# Tuning the Fermi velocity of Pt (fcc) by pressure

This page records a search for the pressure that brings the Fermi velocity of Pt (fcc) to 4.65 ×10⁵ m/s (tolerance 0.01 ×10⁵ m/s), using SCAN as implemented in GPAW 26.7.0. Only the following settings can be computed: 0, 3, 6 and 12 GPa.

The value obtained at 6 GPa, the starting point, is 4.79 ×10⁵ m/s. This is above the target. Since a single run does not show which direction to take, a second run is made at 0 GPa, giving 4.65 ×10⁵ m/s. The result is within the tolerance, so no further runs are needed. The search required two runs in total.